For TaNbV2O8 (Immm), the strain along [001] under uniaxial stress that brings the volume per atom to 11.657 Å³ within 0.009 Å³ was sought through calculations with SevenNet-0 in SevenNet 0.13.0. No settings other than -0.8, 0, +0.8 and +1.6 % can be used in the calculations.

The first run, at +0.8 %, gave 11.716 Å³. Because stretching a crystal usually gives it more volume, a value that is too high indicates on which side the next setting should lie. Accordingly, −0.8 % was tried, with a result of 11.601 Å³. A linear estimate from the last two runs places the target near −0.02 %. The run was made at 0 %, the closest setting available, and gave 11.655 Å³. This result is within the tolerance, so the search was concluded.

A complete list of the runs, arranged in order of execution, is given in the following table.

```
strain (%),volume per atom (Å³)
0.8,11.716
-0.8,11.601
0,11.655
```